Here we search among 13 crystals that contain sodium for a crystal with a mean nearest-neighbour distance of 2.43 Å, give or take 0.05 Å. Each candidate is calculated separately with PBEsol in VASP.

We already know the mean atomic mass for all candidates, and it is listed below.

```
candidate,structure,mean atomic mass (u)
Cs3NaCl4,Pm-3m,70
Na2HgI4,P-42m,108
Na2Fe3P2Cl2,C2/c,38
NaHSe,Pbcm,34
NaCd4As3,R-3m,87
NaLiHgTe2,P-4m2,97
Na2TaNbS6,R3,51
BaNaHfNbO6,F-43m,53
NaLuAl4,Pm,51
BaNa4SrCd2Sb4,Pm,86
K3NaMg4Sb4,I4mm,60
Na4Br3Cl,Pm-3m,46
Na3LiV4O12,C2,24
```

We can let earlier results guide the search. Among crystals that contain sodium, those with a higher mean atomic mass have mostly also shown a larger mean nearest-neighbour distance.

For BaNa4SrCd2Sb4, the first candidate, the result is 3.10 Å. This is too high, so we next try a crystal with a lower mean atomic mass: Na2TaNbS6, whose mean atomic mass is 51 u. It gives 2.40 Å. This crystal therefore meets the target of 2.43 Å within the tolerance, and the search stops after two runs.